A search over the strain along [0001] under uniaxial stress for a target density of AlGa2InO6 (R3)

The question is this. At which strain along [0001] under uniaxial stress does the density of AlGa2InO6 (R3) reach 6.119 g/cm³, within 0.007 g/cm³? Calculations with MACE-MPA-0 in MACE will answer it. Calculations are available only at the following settings: -2, -1, 0, +1 and +2 %.

The search starts at 0 %, which gives 6.054 g/cm³. The current value is too low. We recall that stretching a crystal usually lowers its density. This points to −2 % as the next setting, and the calculation gives 6.122 g/cm³. The target of 6.119 g/cm³ is thus met. The search required two runs.